### Searching crystals of space group R3 for a chosen longitudinal speed of sound

Which of these 12 crystals of space group R3 reaches a longitudinal speed of sound of 6.347 km/s? A miss of up to 0.100 km/s is allowed. We compute the longitudinal speed of sound of one candidate after another, using MACE-MPA-0 in MACE.

We start from known values. Earlier calculations give the volume per atom listed here for each candidate.

\begin{tabular}{lr}
\hline
candidate & volume per atom (Å³) \\
\hline
Mg2Zn2GeSn3O12 & 11.399 \\
RbLiBi2O6 & 14.942 \\
Sc2AlGaO6 & 10.507 \\
ZnCuPb2O6 & 12.539 \\
PdPt3Te5Se3 & 23.094 \\
ScAl2InSe6 & 23.086 \\
Mn2NiSnO6 & 11.062 \\
La2MgHfO6 & 13.411 \\
Sc3BiO6 & 13.108 \\
MgZnCd2Sn4O12 & 12.583 \\
Fe8Si7Ge & 10.978 \\
LiTaNbAgO6 & 12.040 \\
\hline
\end{tabular}

We use a rule from earlier results for crystals of space group R3. A larger volume per atom usually comes with a lower longitudinal speed of sound. This guides the choice.

Start with ScAl2InSe6. The calculated longitudinal speed of sound is 4.326 km/s.

That is too low. So we pick a crystal with a smaller volume per atom: RbLiBi2O6, whose volume per atom is 14.942 Å³. It gives 4.036 km/s.

RbLiBi2O6 does not follow the rule of thumb. Its result is further from the target. Other things besides the volume per atom matter, so we press on. A smaller volume per atom should bring the value up. So we try Sc2AlGaO6, at 10.507 Å³. The result is 8.235 km/s.

The last two results, joined by a straight line, point to a volume per atom of roughly 12.501 Å³. Next: ZnCuPb2O6 (12.539 Å³), result 4.434 km/s.

A straight line through the last two results puts the target at a volume per atom of about 11.516 Å³. Of the candidates left, Mg2Zn2GeSn3O12 comes nearest, at 11.399 Å³, and it gave 6.313 km/s.

That matches 6.347 km/s. The search ends after five runs.